The density of ZrO2 (P4_2/nmc) depends on the biaxial strain in the (001) plane, and the task is to find the setting at which it equals 5.746 g/cm³ within 0.030 g/cm³. All calculations use PBE in the unnamed code. Only the settings -3, -1.5, 0, +1.5 and +3 % are available for the runs.

Starting at -3 %, the calculation returns 6.181 g/cm³.

Stretching a crystal usually lowers its density, as is known from physics. With the current value too high, this fixes the side on which the next setting lies, and -1.5 % was therefore run. Its result was 6.047 g/cm³.

The last two runs define a straight line that crosses the target at about +1.9 %. Of the available settings, +1.5 % is closest, and it yields 5.767 g/cm³.

This is close enough to the target to end the search, which took three runs in total.

The table below lists all of the runs described above, in the order in which they were carried out.

\begin{tabular}{lr}
\hline
strain (\%) & density (g/cm³) \\
\hline
-3 & 6.181 \\
-1.5 & 6.047 \\
1.5 & 5.767 \\
\hline
\end{tabular}